We want the transverse strain of Pb4Te3Se (Pm-3m) to come to 0.57 %, within 0.07 %, by changing the strain along [110] under uniaxial stress. Calculations with PET-MAD-S 1.6 in UPET show when it does. Only the settings -2, -1, +1 and +2 % are available for runs.

A first run at +2 % gives -0.70 %.
The value is too low. Since a crystal that is stretched in one direction usually shrinks across it, the next setting to try is +1 %, which gives -0.34 %.
We need to go further in the same direction. At -1 %, the result is 0.38 %.
Closer, but not there yet, so the next run goes on to -2 %: 0.74 %.
No setting hits the target. The neighbours -2 % and -1 % give results on either side of 0.57 %, but neither is within the tolerance. The closer one is -2 %, with 0.74 %. A straight line between the two reaches 0.57 % at about -1.5 %.